The aim was to find which of 8 crystals of space group C2 has a band gap of 2.8 eV, within 0.2 eV. Candidates were calculated one after another using HSE06 in VASP. The geometries come from an earlier relaxation with PBE.

For all candidates, the mean atomic mass is known in advance, as listed below.

```
candidate      mean atomic mass (u)
Ga2Cu2Se3S                     66.9
Si2SnO6                        30.1
TiSi3O8                        21.7
Ga2In2As3P                     78.1
NaVP2S7                        32.8
Al2Cu2Se3S                     56.3
In2Cu2Se3S                     78.2
MgSc4HfIn2O12                  40.2
```

For crystals of space group C2, earlier results indicate that the band gap is mostly smaller where the mean atomic mass is higher. The choice of candidates follows this trend.

1. We started with Ga2Cu2Se3S, which gave 1.3 eV.
2. The last result fell short of the target. We therefore moved to a lower mean atomic mass and calculated Al2Cu2Se3S (56.3 u), obtaining 2.3 eV.
3. The value was too low. The next candidate, MgSc4HfIn2O12, has a lower mean atomic mass of 40.2 u, and it gave 4.2 eV.

After three runs, no candidate met the search criterion. The values obtained, together with the selection rule, place the mean atomic mass of the sought crystal between 40.2 u and 56.3 u. No remaining untested crystal has a mean atomic mass in that range. The nearest value, 2.3 eV, was obtained for Al2Cu2Se3S.